We look for the share of Te replaced by Se at which the formation energy of TaMoTe4 (single layer) reaches -0.4247 eV/atom, within 0.0200 eV/atom, and answer this with r2SCAN calculations in VASP 6.6.1. We restrict the search to 0, 25, 50, 75 and 100 %, since the setup allows runs at these settings only.

We start at 75 % and get -0.6878 eV/atom. This is too low, and one run does not show which way to go, so we make a second run at 50 %. It gives -0.5539 eV/atom. Drawing a straight line through the last two results, we expect the target at about 26 %. The closest setting we can use is 25 %, which gives -0.4175 eV/atom. The result matches -0.4247 eV/atom within the tolerance, and the search stops after three runs.